## Determination of the thickness of a hydrogen-capped film with (110) faces at which C (diamond) attains a prescribed band gap

The thickness of a hydrogen-capped film with (110) faces at which the band gap of C (diamond) reaches 2.40 eV, within 0.02 eV, is determined from calculations with r2SCAN+D3(BJ)-ATM in the unnamed code. Runs can be carried out at 3.8, 8.8, 13.8 and 18.9 Å and at no other settings.

The initial run is performed at 3.8 Å and gives 3.20 eV. A value that was too high was obtained at the extreme setting used first, so that only one side of the range was left to be searched. The calculation with 8.8 Å gave 2.50 eV.

The change moved the result towards the target without reaching it, so the setting is advanced further to 13.8 Å. This gives 2.40 eV. Since the deviation from 2.40 eV is within the tolerance, this setting was accepted and the search was terminated after three runs.